Which of 13 silicon-doped crystals has a maximum gap near the Fermi level of 1.465 eV, to within 0.100 eV? We calculate the maximum gap near the Fermi level for one candidate at a time, using PBEsol in Quantum ESPRESSO 7.5. From earlier calculations we have the distance to the site's neighbours for each candidate. These values are shown below.

```
candidate,crystal structure,defect,mean distance to neighbours (Å)
TiP2O7,Pa-3,"Si-doped, cell of 40 atoms",1.6148
GaInN2,P3m1,"Si-doped, cell of 36 atoms",2.3245
ZrHf3O8,Pmm2,"Si-doped, cell of 24 atoms",1.6880
ScInCu2O4,P2/m,"Si-doped, cell of 32 atoms",1.8231
GaInAsP,Pmm2,"Si-doped, cell of 32 atoms",2.4679
SnO2,P4_2/mnm,"Si-doped, cell of 24 atoms",2.2358
GeO2,P4_12_12,"Si-doped, cell of 24 atoms",1.6302
ScAl3N4,P3m1,"Si-doped, cell of 32 atoms",1.7996
Sc2GaN3,P-3m1,"Si-doped, cell of 24 atoms",2.0160
YAl2InN4,P3m1,"Si-doped, +3% biaxial strain in the (0001) plane, cell of 32 atoms",1.8371
AlGaInP3,Imm2,"Si-doped, cell of 30 atoms",2.4767
ScGaInN3,P3m1,"Si-doped, cell of 24 atoms",2.0282
HfCdAs2O8,I-4m2,"Si-doped, cell of 36 atoms",1.6511
```

For silicon-doped crystals, earlier results indicate that distance to the site's neighbours and maximum gap near the Fermi level mostly run against each other. A larger distance to the site's neighbours tends to mean a smaller value of maximum gap near the Fermi level, and we let this steer the search.

1. Beginning with Si-doped Sc2GaN3, we find 0.463 eV.
2. The value lies below the target, so the next candidate should have a smaller distance to the site's neighbours. We take Si-doped ScAl3N4, with 1.7996 Å, and obtain 3.127 eV.
3. We are above the target and therefore move to a larger distance to the site's neighbours. For Si-doped YAl2InN4, at 1.8371 Å, we find 1.093 eV.
4. This is too low, so we turn to a crystal with a smaller distance to the site's neighbours: Si-doped ScInCu2O4, whose distance to the site's neighbours is 1.8231 Å. It gives 1.172 eV.

Having completed four runs, we can state the outcome of the exercise. The rule of the search, read against the results obtained, requires a distance to the site's neighbours between 1.7996 Å and 1.8231 Å if the crystal is to reach 1.465 eV. Since none of the remaining candidates has a distance to the site's neighbours in that range, the search stops here without a match, the nearest result being 1.172 eV for Si-doped ScInCu2O4.